An effective hole mass of 0.280 mₑ, within 0.008 mₑ, was sought among 13 crystals that contain indium by calculating one candidate at a time with r2SCAN+D3(BJ) in GPAW 26.7.0. Earlier calculations have provided the band gap for each candidate. These values are given below.

| candidate | structure | band gap (eV) |
|---|---|---|
| Mg2In2Te2S3 | P-3m1 | 1.51 |
| In2SeS | P-6m2 | 0.98 |
| In8TeSe4S3 | P3m1 | 0.57 |
| In2SeS | Pnma | 1.08 |
| Ga3InSe3S | P3m1 | 1.12 |
| Ga4In2Se3S3 | Cm | 1.41 |
| Ga2In2Te2SeS | Cm | 0.71 |
| In4TeSeS2 | Cm | 0.99 |
| GaInSeS | R3m | 1.32 |
| InTe | P-6m2 | 0.77 |
| GaIn3Te4 | Pm | 0.62 |
| GaInS2 | P-6m2 | 1.53 |
| InS | P6_3/mmc | 1.26 |

Earlier results for crystals that contain indium show that those with a larger band gap mostly have a larger effective hole mass. This relation was used to guide the choice of candidates.

First, InS was calculated, yielding an effective hole mass of 0.344 mₑ.

Too high a result led to the choice of a crystal with a smaller band gap, namely In2SeS (P-6m2) (0.98 eV), which yielded 0.281 mₑ.

This crystal was therefore identified as the one sought, after two runs.